The task was to find a crystal with a Young's modulus of 152.38 GPa, within 10.00 GPa, among 9 crystals with the fluorite structure. Calculations used r2SCAN+rVV10 in VASP, one crystal after another. The table shows the mean nearest-neighbour distance of the candidates, as found in earlier calculations.

| candidate | mean nearest-neighbour distance (Å) |
|---|---|
| NiSi2 | 2.33 |
| HfO2 | 2.18 |
| PbF2 | 2.55 |
| CeO2 | 2.35 |
| CdF2 | 2.33 |
| HgF2 | 2.40 |
| SrF2 | 2.50 |
| SnO2 | 2.19 |
| ZrO2 | 2.20 |

For crystals with the fluorite structure, earlier data linked mean nearest-neighbour distance and Young's modulus. A larger mean nearest-neighbour distance mostly came with a lower Young's modulus. That guided which candidate we tried. The search began with SnO2, which gave 205.24 GPa. Above the target. A crystal with a larger mean nearest-neighbour distance was needed. We took ZrO2 (2.20 Å), which gave 305.03 GPa. This time the rule of thumb failed. ZrO2 was further from the target. So mean nearest-neighbour distance was not all that counted, and we continued. Since the result is too high, a candidate with a larger mean nearest-neighbour distance was selected, namely HgF2 (2.40 Å), which gives 59.01 GPa. Too low. The next candidate needed a smaller mean nearest-neighbour distance. NiSi2 had 2.33 Å and gave 158.49 GPa. This crystal met the target of 152.38 GPa. The search ended.